At which pressure does the minimum direct gap of Al2GaN3 (P4/nmm) come to 2.36 eV, within 0.03 eV? I settle this with LDA calculations in SIESTA 5.4.2. The geometries had been relaxed with r2SCAN before I ran these calculations. I can run the calculations only at the following settings: 0, 5, 10 and 20 GPa.

Run 1 is at 0 GPa. It gives 2.23 eV. Because the starting setting was already at the edge of the range and its result was too low, the search can only move in one direction. I take 5 GPa and obtain 2.38 eV. That meets the target of 2.36 eV within the tolerance, and the search ends after two runs.